## Selecting among crystals that contain cadmium by effective electron mass

Goal: an effective electron mass of 0.104 mₑ, within 0.007 mₑ, among 9 crystals that contain cadmium. Candidates are calculated singly with PBEsol in the unnamed plane-wave code.

Before the search, the minimum direct gap of each candidate is known from previous calculations, as listed below.

| candidate | structure | minimum direct gap (eV) |
|---|---|---|
| Ga2CdO4 | I-4 | 1.774 |
| ZnCd3Se4 | P-43m | 0.622 |
| Be4CdSe2S3 | R3m | 2.094 |
| HfCdN2 | P3m1 | 1.115 |
| Zn3Cd3Se2S4 | P3m1 | 1.110 |
| Zn4CdTe4Se | Imm2 | 0.987 |
| Cd5Se2S3 | R3m | 0.636 |
| Mg2ZnCdO4 | P3m1 | 0.947 |
| Zn3CdSe2S2 | P3m1 | 1.242 |

Earlier results for crystals that contain cadmium show that those with a larger minimum direct gap mostly have a larger effective electron mass. This guides the choice of the next candidate.

1. We start with ZnCd3Se4 and obtain 0.059 mₑ.
2. This is too low, so the next candidate has a larger minimum direct gap: Zn4CdTe4Se, at 0.987 eV. It gives 0.077 mₑ.
3. The result is too low. With a larger minimum direct gap of 1.110 eV, Zn3Cd3Se2S4 is next and gives 0.117 mₑ.

The search ends without a match. From the results so far and the rule that guided the search, the wanted crystal should have a minimum direct gap between 0.987 eV and 1.110 eV. None of the untried candidates falls in that range. The closest result is that of Zn3Cd3Se2S4, with 0.117 mₑ.